## Which of the crystals that contain titanium has the wanted electronic permittivity

Among 13 crystals that contain titanium, I searched for an electronic permittivity of 4.3 within 0.1, running PBEsol in the unnamed plane-wave code for one candidate at a time. Earlier calculations give the following band gaps for the candidates:

```json
[
  {"candidate": "TiCoSb (half-Heusler)", "band gap (eV)": 1.11},
  {"candidate": "MgTiO3 (R3c)", "band gap (eV)": 3.47},
  {"candidate": "TiSnO4 (I4_1md)", "band gap (eV)": 1.70},
  {"candidate": "Ti2SiGeO8 (I-4m2)", "band gap (eV)": 2.78},
  {"candidate": "TiO2 (P4_2/nmc)", "band gap (eV)": 2.45},
  {"candidate": "ZrTi3O8 (P2/m)", "band gap (eV)": 1.99},
  {"candidate": "Mg2Zr3TiO10 (Cm)", "band gap (eV)": 3.39},
  {"candidate": "Cs2TiBr3Cl3 (R3m)", "band gap (eV)": 1.64},
  {"candidate": "Ba2TiSnO6 (Fm-3m)", "band gap (eV)": 3.02},
  {"candidate": "Ba2TiSiO6 (Fm-3m)", "band gap (eV)": 2.36},
  {"candidate": "Sr2HfTiO6 (Amm2)", "band gap (eV)": 2.76},
  {"candidate": "ThTi2O6 (C2/c)", "band gap (eV)": 3.24},
  {"candidate": "Ba2TiPbO6 (Fm-3m)", "band gap (eV)": 1.62}
]
```

Earlier results for crystals that contain titanium show that those with a larger band gap mostly have a lower electronic permittivity. That guides the choice here.

First candidate: Sr2HfTiO6, with an electronic permittivity of 4.9. Above target, so the next candidate has a larger band gap: Ti2SiGeO8 at 2.78 eV. It gives 5.9. For Ti2SiGeO8 the value moved away from the target. The tendency with band gap does not hold here. Since the value is too high, a larger band gap is needed. Ba2TiSnO6, with 3.02 eV, gives 5.3. From a straight-line estimate the target should lie at a band gap of about 3.42 eV. Next is Mg2Zr3TiO10 (3.39 eV), giving 4.3. That is close enough to 4.3 to be within the tolerance, so this crystal is the one sought.